For TaSiC2 (P3m1), the thickness of a film with (11-20) faces is sought that gives a work function of 4.200 eV, with a tolerance of 0.006 eV. All runs use LDA in SIESTA 5.4.2. The structures used here come from an earlier relaxation carried out with PBE. The available settings are limited to 4.8, 6.4, 8 and 9.7 Å, and each run uses one of these.

The first run is made at 9.7 Å and gives 4.053 eV.

Since the result at the extreme setting was already too low, the search continues on the one remaining side with 6.4 Å, which gives 4.197 eV. This is within the tolerance, and the search ends.